At which biaxial strain in the (0001) plane does the mean nearest-neighbour distance of Ge (P6_3/mmc) reach 2.510 Å, within 0.002 Å? You answer this with PBE calculations in GPAW. You can run the calculation only at -2.4, -1.2, 0, +1.2 and +2.4 %.

A first calculation at 0 % gives 2.492 Å.

So far the result is too low. We know that stretching a crystal usually moves its atoms apart. This tells us which side to search, and the next run uses +1.2 %, which gives 2.504 Å.

The result approaches the target without reaching it, so +2.4 % comes next and gives 2.509 Å.

That meets the target within the tolerance. The search ends here, after three runs.